## Finding the strain along [1-100] under uniaxial stress that gives Cd3Te2Se (P3m1) a target volume per atom

The task is to find the strain along [1-100] under uniaxial stress that puts the volume per atom of Cd3Te2Se (P3m1) at 34.15 Å³, with a tolerance of 0.01 Å³. We calculate with PBE, using VASP 6.6.1. The available settings are -0.5, 0, +0.5 and +1 %. There are no runs at any other setting.

Starting point: 0 %, which gives 34.04 Å³. We know that stretching a crystal usually gives it more volume. With the current value too low, that points to +0.5 %, and the run there gives 34.10 Å³. A straight line through the last two runs reaches the target at about +0.92 %. The nearest available setting is +1 %, which gives 34.16 Å³. This lies within the tolerance of the target, and the search is done.